## Which of the crystals of four elements has the wanted formation energy

Among 13 crystals of four elements, one is sought whose formation energy lies within 0.100 eV/atom of -2.046 eV/atom. Candidates are calculated one after the other, using SevenNet-0 in SevenNet 0.13.0.

For all candidates, the mean atomic mass is known in advance. It is listed here.

```
candidate   structure  mean atomic mass (u)
TiNbWN3          P3m1                 61.11
La4PClO4         C2/m                 68.61
Zr2HfSiO8       P-4m2                 43.08
PbSbAsO6         P312                 55.54
SrCaTi2O6      P4/mmm                 31.94
Na2YAuCl6       Fm-3m                 54.46
FePdSn2Pb2         C2                135.68
K2CuPbBr6       Fm-3m                 82.84
Ba4MgCdSn2       R-3m                115.43
HfSi2GeO8       I-4m2                 36.27
BaSr2Hf3O9     P4/mmm                 66.14
CaOsSO2        P4/mmm                 58.87
HfPbSO2        P4/mmm                 89.95
```

Within crystals of four elements, the formation energy is mostly higher where the mean atomic mass is higher. Earlier results show this trend. It guides which candidate comes next.

Starting with Zr2HfSiO8 gives -2.939 eV/atom.

Below the target. The search turns to La4PClO4, whose mean atomic mass is 68.61 u, a higher value. Its result is -2.978 eV/atom.

La4PClO4 did not behave as the rule of thumb expects. Its result went further from the target. So the mean atomic mass alone does not decide. As the value lies below the target, the search continued with HfPbSO2, which has a higher mean atomic mass of 89.95 u and gives -2.033 eV/atom.

This crystal is the one sought. The search ends.